Which of these 15 crystals of space group Cm reaches a formation energy of -0.2503 eV/atom, to within 0.0400 eV/atom? To find out, we run PBEsol calculations in Quantum ESPRESSO, one crystal after another.

Earlier calculations give the volume per atom of all candidates, collected in the following table.

| candidate | volume per atom (Å³) |
|---|---|
| ZrHf2Ti3N6 | 10.5 |
| Al2Ga3BN6 | 10.1 |
| MnCdSeS | 24.5 |
| Sn2Pb2SeS3 | 25.2 |
| Y2AlGaN4 | 14.4 |
| MgCd2Hg3O6 | 16.0 |
| ScAl2InS6 | 20.4 |
| YScIn2N4 | 12.6 |
| YScAl4N6 | 11.9 |
| Al4AsP3 | 21.0 |
| Zn3CdHg4Te8 | 32.1 |
| YSc2Al3N6 | 10.4 |
| YScIn4N6 | 15.5 |
| V2W2B3C | 9.4 |
| Zr3Nb3CN5 | 11.2 |

For crystals of space group Cm, earlier calculations suggest that volume per atom and formation energy tend to rise together. The choice of the next candidate follows this trend.

The first candidate is YScIn4N6, and its formation energy comes out at -0.5843 eV/atom.

The result is below the target. Next is ScAl2InS6, whose volume per atom is larger at 20.4 Å³, and it comes out at -1.1347 eV/atom.

For ScAl2InS6, the value went the wrong way despite the rule of thumb. The volume per atom does not tell the whole story. Since we fell short, the next choice is Zn3CdHg4Te8, with a larger volume per atom of 32.1 Å³. Its result is -0.2282 eV/atom.

That matches -0.2503 eV/atom within the tolerance, so this crystal is the one, found after three runs.